Here's a search through 8 crystals that contain bromine for a minimum direct gap of 3.7 eV (tolerance 0.1 eV). Each minimum direct gap is an r2SCAN+D4 calculation in VASP 6.6.1, done one candidate at a time. The structures themselves come from an earlier relaxation with r2SCAN+D3(BJ), not with the method used here.

These are the candidates, along with their mean atomic mass, which is already known:

```
candidate  structure  mean atomic mass (u)
Cd3Br4Cl2        P-1                    81
C5Br4         P2_1/c                    42
SiBr4         P2_1/c                    70
BiSBr           Pnma                   107
BiBrO           Pnma                   102
SbBr3            R-3                    90
BiTeBr          Pnma                   139
BiSeBr          Pnma                   123
```

For crystals that contain bromine, earlier results suggest that those with a higher mean atomic mass mostly have a smaller minimum direct gap. That helps narrow down which candidate to try.

I started with BiSBr, which gives 2.4 eV. Too low means going to a lower mean atomic mass. For SiBr4 (mean atomic mass 70 u) the result is 4.8 eV. Drawing a straight line through the previous two points, the target should be near a mean atomic mass of 87 u. The nearest remaining candidate is SbBr3, at 90 u, which gives 2.9 eV. A straight line through the last two results puts the target at a mean atomic mass of about 82 u. Of the candidates left, Cd3Br4Cl2 is closest (81 u), and it gives 3.7 eV. This crystal fits 3.7 eV, which means the search is over after four runs.